This search finds the biaxial strain in the (001) plane that brings the maximum zone-centre phonon frequency without LO shift of GaIn3P4 (P-4m2) to 337 cm⁻¹, with a tolerance of 1 cm⁻¹. All runs were done with PBE in VASP 6.6.1. Keep in mind that the calculations are available at -1.6, -0.8, 0, +0.8 and +1.6 % and at no other settings.

We start at 0 %. This gives 332 cm⁻¹. This falls short of the target, but the direction of change is not yet known. A run at -1.6 % gives 341 cm⁻¹. The last two runs suggest, by a straight line, a setting of about -0.89 %. At -0.8 %, the closest available, the result is 337 cm⁻¹. This falls inside the tolerance, so no further runs are needed. In total the search took three runs.

For reference, every run is collected in the following table in the order it was carried out.

| strain (%) | max. phonon at Γ, no LO shift (cm⁻¹) |
|---|---|
| 0 | 332 |
| -1.6 | 341 |
| -0.8 | 337 |